The aim is to find, among 13 crystals that contain fluorine, a crystal whose effective hole mass is 2.99 mₑ within 0.10 mₑ. Each candidate is calculated in turn with LDA in GPAW. Before these calculations, all structures had been relaxed with PBEsol.

Each candidate's minimum direct gap is known from earlier calculations and appears in the following table.

```
candidate            minimum direct gap (eV)
MgHF (half-Heusler)                    3.941
ZnF2 (P3_121)                          3.582
RbSO2F (P2_1/m)                        4.053
BaCdAsF (P4/nmm)                       0.839
BaCuSF (P4/nmm)                        1.473
BaCuTeF (P4/nmm)                       0.851
CdF2 (P3_121)                          1.959
SrHF (half-Heusler)                    4.379
CaHF (half-Heusler)                    4.813
BaCuSeF (P4/nmm)                       1.330
Be3CdF8 (C2/m)                         5.101
SrClF (P4/nmm)                         5.604
PbF2 (Pnma)                            4.366
```

Earlier results for crystals that contain fluorine link minimum direct gap and effective hole mass: where the minimum direct gap is larger, the effective hole mass is mostly larger. This rule guides the search. The first candidate is ZnF2, and its effective hole mass comes out as 2.76 mₑ. The result is too low. Next is MgHF, whose minimum direct gap is larger at 3.941 eV, and it gives 0.82 mₑ. MgHF goes the wrong way, which shows that minimum direct gap is not all that matters. The search continues from here. Since the value is too low, Be3CdF8 follows, with its larger minimum direct gap of 5.101 eV. The result is 2.95 mₑ. Its result matches the target of 2.99 mₑ within the tolerance, and the search stops after three runs.